Dependence of the strain normal to the plane of AlGaO3 (Cm) on biaxial strain in the (001) plane

Calculations with PET-MAD-S 1.6 in UPET 0.3.1 are used to find the biaxial strain in the (001) plane at which AlGaO3 (Cm) has a strain normal to the plane of -0.87 %, within 0.09 %. Calculations can be carried out at -1.6, -0.8, +0.8 and +1.6 % and at no other settings.

At -0.8 %, a value of 0.42 % is obtained in the first run. The value obtained so far is too high. Since a crystal that is stretched in a plane usually gets thinner across it, +0.8 % was run next, and -0.42 % was obtained. The last two runs, joined by a straight line, point to about +1.66 %. The nearest setting that can be used is +1.6 %, where -0.82 % is found. This is within the tolerance, and the search ends after three runs.

The table below lists every run described above, in the order performed.

```
strain (%)  normal strain (%)
-0.8                     0.42
0.8                     -0.42
1.6                     -0.82
```